# Selection of a crystal by minimum direct gap from crystals of four elements

Among 14 crystals of four elements, one with a minimum direct gap of 3.840 eV, within 0.100 eV, was sought. Candidates were calculated one after another with r2SCAN in GPAW 26.7.0. Each candidate's formation energy, as obtained in earlier calculations, is given in the following table.

```
candidate	structure	formation energy (eV/atom)
AlAgPt2F12	P-1	-2.04
Al4In2Sb3As3	Cm	-0.38
GaInTeS2	Imm2	-0.69
Mg3Zn3Se5S	Cm	-1.16
ScAl2B5P8	Cm	-0.27
ZrTi2Pb3O9	P4/mmm	-2.54
SrGeTeO6	P312	-2.02
Li2Ga2TeS3	C2	-1.07
ZrHf2GeO8	P2	-3.20
TiSiN2O	Cc	-1.84
BaHfAl2O6	R32	-3.10
Ga5InAs3P3	P3m1	-0.45
Sc2SiGeO7	Cm	-3.07
BaTiAl2O6	R32	-2.90
```

Earlier results for crystals of four elements showed that those with a higher formation energy mostly had a smaller minimum direct gap. This trend guided the choice of candidates. The search began with BaTiAl2O6, which gave 1.965 eV. Too low. A lower formation energy was sought, and BaHfAl2O6, at -3.10 eV/atom, gave 3.774 eV. It matched 3.840 eV within the tolerance, which identified it as the crystal looked for. The search took two runs.